**Searching among crystals of space group I-4m2 for a chosen maximum zone-centre phonon frequency without LO shift**

The aim of this search is to find which of 11 crystals of space group I-4m2 has a maximum zone-centre phonon frequency without LO shift of 239 cm⁻¹, within 7 cm⁻¹. The maximum zone-centre phonon frequency without LO shift is calculated with Stillinger-Weber in LAMMPS for one candidate at a time.

For each candidate, the bulk modulus is already known from earlier calculations. These values are listed below.

\begin{tabular}{lr}
\hline
candidate & bulk modulus (GPa) \\
\hline
Cd5Te4Se & 45 \\
Hg5Se2S3 & 61 \\
Cd5Te2S3 & 51 \\
Cd3Se2S & 56 \\
Zn3Te2Se & 67 \\
ZnHg4S5 & 72 \\
Hg7Se2S5 & 63 \\
Zn5Te2SeS2 & 86 \\
Zn3TeS2 & 90 \\
Cd4HgSe5 & 53 \\
Zn3Hg2Te5 & 48 \\
\hline
\end{tabular}

The choice was guided by a trend seen in earlier results for crystals of space group I-4m2, namely that a higher bulk modulus mostly comes with a higher maximum zone-centre phonon frequency without LO shift.

1. As a starting point, Cd4HgSe5 is calculated, giving a maximum zone-centre phonon frequency without LO shift of 257 cm⁻¹.
2. With the result too high, Zn3Hg2Te5 is chosen next for its lower bulk modulus of 48 GPa. It gives 273 cm⁻¹.
3. The result for Zn3Hg2Te5 moved away from the target, contrary to the rule of thumb, which shows that the bulk modulus is not the only factor. The search nevertheless continues. Since the result lies above the target, the next candidate should have a lower bulk modulus. This is Cd5Te4Se, with 45 GPa, and its calculation gives 237 cm⁻¹.

This crystal therefore meets the target of 239 cm⁻¹, and no further candidates need to be examined.